**Search over pressure for a target c-axis thermal expansion coefficient at 300 K in ZrB2 (P6/mmm)**

Sought here is the pressure at which ZrB2 (P6/mmm) attains a c-axis thermal expansion coefficient at 300 K of 5.0 ×10⁻⁶/K, within 0.1 ×10⁻⁶/K, as calculated with PBEsol in Quantum ESPRESSO. Only the following settings are available for the runs: 0, 2.5, 5, 7.5 and 10 GPa.

With the first setting, 7.5 GPa, the value is 5.2 ×10⁻⁶/K. One run leaves the direction open, and the value is too high. The second run, at 2.5 GPa, gives 5.7 ×10⁻⁶/K.

Drawing a straight line through the last two results puts the target near 9.5 GPa, so the next run is at 10 GPa. It gives 5.0 ×10⁻⁶/K. This meets the target: at 10 GPa, the value is 5.0 ×10⁻⁶/K, after three runs in total.